The aim is an ionisation energy of 5.639 eV (within 0.080 eV) among 11 films with (010) faces. HSE06@PBE calculations in GPAW 26.7.0 treat one candidate at a time. All structures had previously been relaxed at the PBEsol level.

For each candidate, the band gap from earlier calculations is shown below.

| candidate | crystal structure | film | band gap (eV) |
|---|---|---|---|
| Al3SbAsP(010) | Cm | 6.1 Å | 0.762 |
| Ga2AsP(010) | Cm | 17.6 Å | 1.813 |
| AlGa2In3As3P3(010) | Cm | 12.2 Å | 1.616 |
| MgZnCdO3(010) | Cm | 6.6 Å | 3.023 |
| Pb2TeS(010) | C2/m | 17.6 Å | 1.176 |
| Li3AlGa2O6(010) | C2/m | 4.3 Å | 3.704 |
| K3Na2Cl5(010) | Immm | 12.1 Å | 6.249 |
| AlGaInN3(010) | Cm | 6.5 Å | 2.331 |
| SnS(010) | Pnma | 8.1 Å | 1.671 |
| AlGaIn2As4(010) | Cm | 4.2 Å | 2.214 |
| Ga2SiGeO7(010) | Cm | 12.4 Å | 4.532 |

For films with (010) faces, earlier results show that a larger band gap mostly goes with a higher ionisation energy. This trend guides the choice of the next candidate. The first candidate, Li3AlGa2O6(010), gives an ionisation energy of 6.657 eV. A smaller band gap is needed, and AlGaInN3(010) (2.331 eV) is calculated next, returning 6.325 eV. Since the value is too high, Pb2TeS(010) is tried next, having a smaller band gap of 1.176 eV. It yields 4.856 eV. A straight line through the last two results puts the target at a band gap of about 1.792 eV. Closest among those left is Ga2AsP(010) (1.813 eV), which gives 5.419 eV. Next comes AlGaIn2As4(010), whose band gap of 2.214 eV is closest to the linear estimate of 2.062 eV. Its result is 5.608 eV. Since this agrees with the target of 5.639 eV, the search ends with this crystal.